The task is to find the pressure that gives Si4GeSnC4 (P3m1) a lattice parameter c of 15.79 Å within 0.03 Å. Each run is a rev-vdW-DF2 calculation in VASP. The set of possible settings is fixed: 0, 2, 4 and 6 GPa.

I started at 0 GPa, which gives 16.20 Å. So far the value is too high. The next setting follows from the fact that pressure usually shortens the lattice parameters, which points to 4 GPa. Its result is 15.79 Å. That is within the tolerance, so the search stops here.